Calculations with r2SCAN in the unnamed code were used to establish at which biaxial strain in the (110) plane the minimum direct gap of CaO (rock salt) comes to 4.37 eV, with a tolerance of 0.01 eV. Only the settings -3.6, -2.4, -1.2 and 0 % can be used for the runs.

The search was started at 0 %, where a value of 4.57 eV was obtained. The first run was made at the extreme end of the available settings, and its result was too high. Only settings on one side therefore remain, and -2.4 % was taken next. It gave 4.44 eV.

From a straight line through the last two points, the target is expected at approximately -3.7 %, so the nearest available setting, -3.6 %, was used next, giving 4.37 eV. The required value of 4.37 eV is reproduced within the tolerance. No further settings were tried.